This section seeks the strain along [010] under uniaxial stress for which Al2GaB3N6 (Cm) attains a band gap of 3.78 eV, allowing a deviation of 0.01 eV. The band gap is calculated with PBE0@PBE using GPAW 26.7.0. The crystal structures used in these calculations had previously been relaxed with PBE+D3(BJ). Runs were possible at -0.75, 0, +0.75 and +1.5 % only, and the discussion below is confined to these settings.

At 0 %, the initial calculation yields a value of 3.60 eV. Because the value is too low and one run does not show which way to move, a second setting, +0.75 %, is tried. The result there is 3.69 eV. From the last two runs, a linear estimate gives about +1.50 %. Of the available settings, +1.5 % lies closest, and it yields 3.78 eV. This is sufficiently close to the target value of 3.78 eV, and the search ends here.

The runs described above are collected in the table below, in the order in which they were carried out.

| strain (%) | band gap (eV) |
|---|---|
| 0 | 3.60 |
| 0.75 | 3.69 |
| 1.5 | 3.78 |